Locating a crystal with a given minimum direct gap among sheets that contain sulfur

Among 9 sheets that contain sulfur, the one with a minimum direct gap of 1.826 eV, within 0.030 eV, is sought. The minimum direct gap is calculated for one candidate at a time, with optB88-vdW in CP2K. Earlier work provides mean nearest-neighbour distance for each candidate, as listed in the following table.

```
candidate                             form  mean nearest-neighbour distance (Å)
ZrS2        turned 180°, S over a deeper S                                2.578
Al2SeS                            2 layers                                2.401
Zr2PtSnS8                         2 layers                                2.480
GeSnS4                        single layer                                2.495
WS2                     parallel, S over S                                2.427
MoTeS                         single layer                                2.552
Sb2As2Te5S                    single layer                                2.838
W2SeS3                        single layer                                2.442
InS                           single layer                                2.560
```

Earlier results are available for sheets that contain sulfur. They show that those with a larger mean nearest-neighbour distance mostly have a smaller minimum direct gap, and the candidates are chosen accordingly. The first choice is MoTeS, with a result of 1.331 eV. This is too low. So a crystal with a smaller mean nearest-neighbour distance is taken next: W2SeS3, with 2.442 Å. It gives 1.762 eV. The last two results are joined by a straight line. It meets the target near a mean nearest-neighbour distance of 2.426 Å. So WS2 is taken, at 2.427 Å, and gives 1.811 eV. This crystal meets the requirement. The search is finished after three runs.